### Selecting from films that contain aluminium by ionisation energy

Exercise: search 16 films that contain aluminium for an ionisation energy of 5.811 eV. The tolerance is 0.060 eV. We calculate one candidate at a time with HSE06@PBE in GPAW. Before these calculations, all structures had been relaxed with PBE. Before starting, we collect the band gap of each candidate. These results come from earlier calculations and appear in the table below.

| candidate | crystal structure | film | band gap (eV) |
|---|---|---|---|
| AlGa5As6(010) | Cm | 18.3 Å | 1.4 |
| GaAlAs2(11-20) | P3m1 | 8.1 Å | 2.2 |
| Al5As2P3(100) | Imm2 | 4.0 Å | 2.9 |
| AlGa2P3(11-20) | P3m1 | 3.9 Å | 2.8 |
| Al3Ga2As3P2(100) | Imm2 | 4.0 Å | 2.6 |
| YAl3N4(100) | C2/m | 9.9 Å | 2.3 |
| AlGaTlP3(010) | Imm2 | 6.0 Å | 1.0 |
| Al2Ga3As3P2(100) | Imm2 | 4.0 Å | 2.6 |
| AlP(110) | zinc blende | 15.6 Å | 2.0 |
| AlBAs2(11-20) | R3m | 16.7 Å | 0.9 |
| AlB2N3(010) | Cm | 6.6 Å | 3.4 |
| Al2SbAs(11-20) | R3m | 4.2 Å | 2.3 |
| AlIn3P4(010) | Cm | 8.3 Å | 2.1 |
| AlBiO3(100) | C2/m | 11.8 Å | 3.7 |
| AlGaB2N4(11-20) | P3m1 | 4.3 Å | 2.8 |
| AlIn4P5(100) | I-4 | 18.5 Å | 1.6 |

Among films that contain aluminium, a larger band gap mostly goes with a higher ionisation energy. This is known from earlier results. It helps us choose the next candidate. First we take AlGa5As6(010). Its ionisation energy is 5.315 eV. We are below the target. We therefore move to a larger band gap. The candidate AlIn3P4(010) has 2.1 eV and gives 5.794 eV. That is close enough to 5.811 eV. This crystal is our answer.